At what pressure does the volume per atom of CdGa2Se4 (I-4) reach 24.7 Å³, to within 0.2 Å³? We answer this with calculations using PBEsol in the unnamed plane-wave code. Only the settings 0, 0.9, 4.5 and 9 GPa are open to calculation, so the search proceeds over this list alone.

Starting at 0 GPa, we find 25.2 Å³.

So far the value is too high. Since pressure lowers the volume per atom, the next setting should lie on the side that corrects this, and we therefore try 0.9 GPa, which gives 24.7 Å³. Since this is close enough to the target of 24.7 Å³, no further runs are needed.